We want to find, among 11 crystals that contain tantalum, one with a phonon-limited resistivity at 300 K of 12.8 μΩ cm, give or take 0.6 μΩ cm. Candidates are calculated one after another with r2SCAN in the unnamed code.

The Drude plasma energy of each candidate is already known from earlier calculations and is listed below.

| candidate | structure | Drude plasma energy (eV) |
|---|---|---|
| Ta3CN2 | Amm2 | 3.743 |
| TaW2C3 | P-6m2 | 4.056 |
| TaRu3 | Cu3Au type | 7.973 |
| TiTaCN | R3m | 6.800 |
| TiTa3N2 | P3m1 | 5.229 |
| TaAlCo2 | P4/mmm | 5.304 |
| TiTaSi3Ge | C2 | 4.308 |
| ZrTaC2 | P4/mmm | 6.486 |
| TiTaRuW | F-43m | 5.303 |
| TiTaRu2 | Heusler | 4.965 |
| TaSiC2 | R-3m | 5.856 |

The choice is guided by earlier results for crystals that contain tantalum, in which candidates with a higher Drude plasma energy mostly have a lower phonon-limited resistivity at 300 K. The first candidate is ZrTaC2, and its phonon-limited resistivity at 300 K comes out as 20.5 μΩ cm. This is above the target, so we move to a crystal with a higher Drude plasma energy, namely TaRu3 (7.973 eV), which gives 12.7 μΩ cm. That matches the target of 12.8 μΩ cm, and the search stops after two runs.